## FeB4 (Pnnm): adjusting share of B replaced by C to reach a required lattice parameter a

In this example, runs with r2SCAN in VASP 6.6.1 are made at different settings of share of B replaced by C until the lattice parameter a of FeB4 (Pnnm) lies within 0.006 Å of 4.519 Å. For this question, the available settings are 0, 3.12, 6.25 and 12.5 % only.

The search starts at 3.12 %. The result there is 4.550 Å. With the value above the target and no trend yet known, the next run is at 6.25 %. It yields 4.580 Å. That step increased the distance to the target. A run on the opposite side, at 0 %, gives 4.515 Å. This is within the tolerance, so the search ends. By interpolation, 4.519 Å itself corresponds to about 0.36 %.